Selection from crystals of space group I-42d on the basis of minimum direct gap

Which of 11 crystals of space group I-42d has a minimum direct gap of 0.59 eV, within 0.10 eV? Candidates are calculated one by one, using LDA in Quantum ESPRESSO. All structures were first relaxed at the r2SCAN level.

The candidates and their known mean atomic masses are listed below.

```
candidate  mean atomic mass (u)
GeO2                       34.9
MgHgS2                     72.3
InAgS2                     71.7
ZnGeP2                     50.0
BeSiN2                     16.3
Si2GeC                     35.2
LiInS2                     46.5
Cd2SeS                     84.0
CuBSe2                     58.1
GaAlAs2                    61.6
MgHgTe2                   120.0
```

Among crystals of space group I-42d, a higher mean atomic mass has generally gone with a smaller minimum direct gap in earlier results, and the search is steered accordingly.

First candidate: CuBSe2, giving a minimum direct gap of 1.38 eV. The value exceeds the target. We therefore moved to MgHgS2, whose mean atomic mass is higher at 72.3 u, and obtained 1.06 eV. The straight line through the two latest results meets the target at a mean atomic mass of about 93.2 u. Among the remaining crystals Cd2SeS, with 84.0 u, is closest, and its result is 0.49 eV. This crystal fits the target, and the search stops here.